### Finding the biaxial strain in the (0001) plane that gives Ge2Bi2Te5 (P-3m1) a chosen volume per atom

We want to find the biaxial strain in the (0001) plane at which Ge2Bi2Te5 (P-3m1) has a volume per atom of 29.307 Å³, to within 0.020 Å³. The calculations are done with LDA in CP2K 2026.2. No settings other than -1.5, -1, -0.5 and 0 % can be used for a run.

We begin with 0 %, which yields 29.765 Å³.

Known from physics: stretching a crystal usually gives it more volume. With the current value too high, the search moves to -0.5 % and obtains 29.619 Å³.

A straight line through the last two runs reaches the target at about -1.57 %. The nearest available setting is -1.5 %, which gives 29.308 Å³.

That is close enough to the target, and no further run is needed.